The aim here is to find the biaxial strain in the (001) plane at which the mean nearest-neighbour distance of LiGeBO4 (I-4) reaches 1.606 Å, within 0.001 Å. This is done with calculations using PET-OMat-S in UPET. Calculations can only be carried out at the following settings: -0.8, 0, +0.8 and +1.6 %.

Starting at 0 %, the calculated value is 1.603 Å. The current result is too low. From physics it is known that stretching a crystal usually moves its atoms apart. Following this, the next run used +1.6 % and gave 1.609 Å. From the last two runs, a straight line would reach the target near +0.80 %. Since the nearest available setting is +0.8 %, the next run uses it and gives 1.606 Å. This is within the tolerance of the target, so the search ends here.